Finding the biaxial strain in its plane that gives Hf2TeSeS2 (single layer) a chosen minimum direct gap

The question here is which biaxial strain in its plane brings the minimum direct gap of Hf2TeSeS2 (single layer) to 0.54 eV, with a tolerance of 0.01 eV. The runs were done with PBEsol in GPAW 26.7.0. Keep in mind that runs can be done only at 0, +0.5, +1 and +1.5 %.

The first run, at 0 %, gives 0.48 eV.

Starting from an extreme setting gave a value that is too low. That leaves settings on one side only, and the next run, with +0.5 %, gives 0.54 eV. That is close enough to the target of 0.54 eV, and the search stops.